Finding the right biaxial strain in the (001) plane for a chosen density in ZnSe (zinc blende)

The question here is which biaxial strain in the (001) plane brings the density of ZnSe (zinc blende) to 5.346 g/cm³, within 0.010 g/cm³. We answer it with Stillinger-Weber calculations in LAMMPS. Runs are possible at -4.5, -3, -1.5 and 0 %, and at no other settings.

The first run, at −4.5 %, gives 5.488 g/cm³. With the current value too high, we can use a simple physical fact. Stretching a crystal usually lowers its density. Following this, the search moves to −3 % and obtains 5.417 g/cm³. Drawing a straight line through the last two results puts the target near −1.5 %. We take −1.5 %, the closest setting on offer, and get 5.340 g/cm³. With this result inside the tolerance, the search is complete after three runs.